Finding the pressure that gives NbSi2 (P6_422) a chosen volume per atom

Our task is to find the pressure for which the volume per atom of NbSi2 (P6_422) comes to 12.3 Å³, allowing a deviation of 0.2 Å³. The calculations are done with PBE in the unnamed plane-wave code. Runs were not possible at arbitrary settings. We could use -2, -1, 0, 3, 7, 30, 50, 75 and 100 GPa and no others.

Our first calculation is at 0 GPa. The result is 14.7 Å³. The result so far is too high. Since pressure lowers the volume per atom, the next setting should lie on the side that corrects this, so we ran 30 GPa, which gave 12.9 Å³. We are closer but not there yet. Continuing in the same direction to 50 GPa, we find 12.2 Å³. That is close enough to the target of 12.3 Å³, and no further runs were needed. In total the search took three runs.

The next table gathers the runs from this section in the sequence in which they were done.

| pressure (GPa) | volume per atom (Å³) |
|---|---|
| 0 | 14.7 |
| 30 | 12.9 |
| 50 | 12.2 |